## Finding the biaxial strain in the (0001) plane at which Cu2Pt (P-3m1) reaches a target volume per atom

The aim of this part is to find the biaxial strain in the (0001) plane at which the volume per atom of Cu2Pt (P-3m1) reaches 13.67 Å³, to within 0.01 Å³, using PBE calculations in VASP. Only the settings 0, +0.5, +1 and +1.5 % were available for the runs.

I started with a run at 0 %, which gives 13.44 Å³. Physics gives a clear hint here: stretching a crystal usually gives it more volume. With the value too low, the next setting to try was +0.5 %, and it produced 13.52 Å³. A straight line through the last two runs reaches the target at about +1.44 %, so the next run was made at the nearest available setting, +1.5 %, which gives 13.68 Å³. As this falls within the allowed deviation from 13.67 Å³, the search stopped here, having taken three runs in total.